Screening single layers for a target ionisation energy

The aim is to find which of 9 single layers has an ionisation energy of 6.1 eV, within 0.1 eV. The ionisation energy is calculated with optB86b-vdW in VASP, one candidate at a time. The mean nearest-neighbour distance of each candidate is known from earlier calculations:

| candidate | mean nearest-neighbour distance (Å) |
|---|---|
| SnS2 | 2.5876 |
| MoSe2 | 2.5353 |
| SnS | 2.5808 |
| InSe | 2.6650 |
| InBiTeSe2 | 2.8878 |
| WS2 | 2.4140 |
| SnTe | 2.9178 |
| SnSe | 2.7238 |
| MoS2 | 2.4060 |

The choice is guided by earlier results for single layers: where the mean nearest-neighbour distance is larger, the ionisation energy is mostly lower.

We start with SnS2, which gives 6.9 eV. The value is above the target. A candidate with a larger mean nearest-neighbour distance, SnSe at 2.7238 Å, gives 4.4 eV. By a straight line through the two latest results, the target lies near a mean nearest-neighbour distance of 2.6312 Å. InSe, at 2.6650 Å, is nearest and gives 6.2 eV. This lies within tolerance, so this crystal is the one sought.